For GeSiC2 (P-6m2), the aim is a band gap of 1.91 eV, within 0.01 eV, and the quantity to be varied is the strain along [1-100] under uniaxial stress. The calculations were carried out at the r2SCAN+D3(BJ) level in GPAW. Calculations are, however, available only at -3, -2, -1 and 0 %, so the answer must be drawn from these settings alone.

At 0 %, the calculation yields 1.79 eV. At the extreme setting tried first, the value came out too low. This leaves only the settings on one side of it, and of these -1 % is the next to be tried, yielding 1.82 eV. The change was in the right sense but too small, and -3 %, beyond the last setting, is tried next. This yields 1.91 eV. With the target met to within the tolerance, nothing further is required.